We look for a crystal among 9 crystals of three elements with a maximum zone-centre phonon frequency without LO shift of 284.61 cm⁻¹. A result within 8.00 cm⁻¹ counts. Each candidate is calculated on its own with MACE-MPA-0 in MACE 0.3.16.

Earlier calculations give the mean nearest-neighbour distance for each candidate. They are listed in the table below.

| candidate | structure | mean nearest-neighbour distance (Å) |
|---|---|---|
| ZnIrAs2 | R3m | 2.40 |
| Au3Pd5Sn8 | Pm | 2.77 |
| Fe2Ni9Pt | P4/mmm | 2.51 |
| ZnInPt6 | P4/mmm | 2.79 |
| TiAlAg | P3m1 | 2.83 |
| Nb2Cd3Bi4 | P-43m | 2.83 |
| MnFe2Ni9 | P-3m1 | 2.50 |
| Nb2SbC | P6_3/mmc | 2.41 |
| GaOs2P | P2_1 | 2.30 |

The choice was guided by earlier results for crystals of three elements. In that group, those with a larger mean nearest-neighbour distance mostly have a lower maximum zone-centre phonon frequency without LO shift.

1. First we calculate Fe2Ni9Pt. It gives 256.83 cm⁻¹.
2. The result is below the target. The next candidate should have a smaller mean nearest-neighbour distance. We choose MnFe2Ni9, at 2.50 Å. It gives 284.85 cm⁻¹.

This result is within the tolerance, so the search is over. This is the crystal we wanted.